Which of 11 films that contain niobium has a density of states near the Fermi level of 1.020 states/eV per atom, within 0.020 states/eV per atom? The density of states near the Fermi level is calculated with PBEsol in the unnamed plane-wave code, one candidate at a time. For each candidate, the mean nearest-neighbour distance is already known from previous calculations:

```
candidate         crystal structure                     film  mean nearest-neighbour distance (Å)
TaNb2N3(11-20)                P-6m2                    7.3 Å                                 2.13
NbW2CN2(100)                     C2                   12.1 Å                                 2.12
TaNbSe8(100)                   P422                   11.8 Å                                 2.58
NbAl2Ni(100)                  I-4m2                    9.4 Å                                 2.55
TaNb3C4(11-20)                 R-3m                    4.7 Å                                 2.16
Nb2Mo9(111)                       –  10 Å, Nb at the surface                                 2.61
Nb2Mo3(110)                    C2/m                   12.7 Å                                 2.66
Nb3V2Rh5(101)                     –   11 Å, V at the surface                                 2.61
NbS(10-10)                NiAs type                   16.9 Å                                 2.45
ZrTi2NbN4(11-20)                R3m                    6.1 Å                                 2.03
TaNb2Ru4W(010)                    –   12 Å, W at the surface                                 2.59
```

The choice of candidates is guided by a trend seen in earlier results for films that contain niobium, in which a larger mean nearest-neighbour distance is mostly accompanied by a higher density of states near the Fermi level.

Calculated first, TaNb3C4(11-20) has a density of states near the Fermi level of 0.590 states/eV per atom. With the value below the target, Nb2Mo9(111) is chosen for its larger mean nearest-neighbour distance of 2.61 Å. Its result is 1.007 states/eV per atom. This is the crystal the search was meant to find, and it took two runs to reach it.